At which biaxial strain in the (010) plane does the minimum direct gap of GaAlN2 (Cm) reach 2.713 eV, within 0.020 eV? Calculations with PBE in SIESTA 5.4.2 are used to answer this question. Calculations are available only at the following settings: -2, -1, 0, +1 and +2 %.

The search begins at -2 %, where the result is 2.972 eV. Since the first run already used an extreme setting and its result came out too high, there was no choice about the direction of the next step. That step was -1 %, with a result of 2.910 eV. The two latest results, joined by a straight line, suggest about +2.2 %. At +2 %, the closest available value, the calculation gives 2.520 eV. As the target lies between the outcomes at -1 % and +2 %, the following calculation is placed at +1 %, and it returns 2.721 eV. The value is acceptably close to 2.713 eV, and no further runs are required.